# The biaxial strain in the (010) plane at which LaAuO2 (Pnnm) reaches a target volume per atom

For LaAuO2 (Pnnm), we search for the biaxial strain in the (010) plane that brings the volume per atom to 17.346 Å³. A result within 0.020 Å³ counts as a match. The method is r2SCAN, and the program is VASP. Only the following settings are possible for the runs: 0, +0.5, +1 and +1.5 %.

We start at 0 %. The result is 17.033 Å³. The value so far is too low. We know that stretching a crystal usually gives it more volume. So the next run used +1 %. It gave 17.249 Å³. The last two runs give a linear estimate of about +1.45 %. The nearest available setting is +1.5 %. It gives 17.358 Å³. This is within the tolerance of the target, so the search ends.